This search looks for the pressure at which AlB2As3 (P-6m2) has a lattice parameter c of 20.59 Å, within 0.08 Å. Each run uses LDA in the unnamed code. Runs are available only at 0, 2, 4, 6 and 8 GPa.

The first run, at 0 GPa, gives 21.20 Å. So far the result is too high. Because pressure usually shortens the lattice parameters, the search moved to 2 GPa. That run gave 20.55 Å.

This is within the tolerance of the target, so the search stops. Between the runs, interpolation gives about 1.88 GPa for exactly 20.59 Å.